## Pressure as a handle on the lattice parameter a of Si2C (P3m1)

In this exercise, the pressure is varied until the lattice parameter a of Si2C (P3m1) lies within 0.002 Å of 3.022 Å. The lattice parameter a is calculated with PBEsol in VASP 6.6.1. You may choose from 0, 2, 4 and 6 GPa, and no other settings are possible.

We start at 0 GPa and obtain 3.054 Å. So far the result is too high, and it is known that pressure usually shortens the lattice parameters. The search therefore continues with 4 GPa and obtains 3.021 Å.

The target of 3.022 Å is now met within the tolerance, and the search is complete. Between the runs, an interpolation puts the exact value of 3.022 Å at about 3.88 GPa.